Our question: which of 13 germanium-doped crystals has a substitution energy of 4.6 eV, within 0.2 eV? We calculate the substitution energy for one candidate at a time, with r2SCAN in the unnamed plane-wave code. The table below lists the change in volume per atom for each candidate. These values come from earlier calculations.

\begin{tabular}{lrrr}
\hline
candidate & crystal structure & defect & change in volume (\%) \\
\hline
AlCuS2 & I-42d & Ge-doped, cell of 32 atoms & 1.310 \\
Pd & fcc & Ge-doped, cell of 27 atoms & -0.206 \\
Ir & fcc & Ge-doped, cell of 27 atoms & 0.057 \\
MoN & P6\_3/mmc & Ge-doped, cell of 32 atoms & 1.321 \\
InP & rock salt & Ge-doped, cell of 32 atoms & 0.953 \\
AlB2 & P6/mmm & Ge-doped, cell of 24 atoms & 2.979 \\
B & R-3m & Ge-doped, cell of 48 atoms & 3.276 \\
Cu3AsS4 & I-42m & Ge-doped, cell of 32 atoms & -0.232 \\
Al2Ru & I4/mmm & Ge-doped, cell of 48 atoms & 0.084 \\
TaNb3Al12 & P2/m & Ge-doped, cell of 32 atoms & 0.002 \\
Al2O3 & C2/m & Ge-doped, cell of 60 atoms & 1.077 \\
V2GaC & P6\_3/mmc & Ge-doped, cell of 32 atoms & -0.089 \\
GaInSb2 & R3m & Ge-doped, cell of 32 atoms & -0.476 \\
\hline
\end{tabular}

Among germanium-doped crystals, a larger change in volume per atom mostly goes with a higher substitution energy. This guides our choice.

Candidate one is Ge-doped Al2Ru, with a result of 1.1 eV.

Since the value is too low, a crystal with a larger change in volume per atom is chosen next. This is Ge-doped AlCuS2, with 1.310 %, and it gives 3.3 eV.

With the result below the target, the search moved to Ge-doped MoN, whose change in volume per atom is larger at 1.321 %, and obtained 3.3 eV.

To bring the value up, the next candidate has a larger change in volume per atom: Ge-doped AlB2 (2.979 %). The result is 2.7 eV.

Ge-doped AlB2 did not behave as the rule of thumb predicts. Its result lies further from the target. So more than the change in volume per atom is at play. On to the next step. With the result below the target, the search moved to Ge-doped B, whose change in volume per atom is larger at 3.276 %, and obtained 4.6 eV.

That is our crystal. In total we made five runs.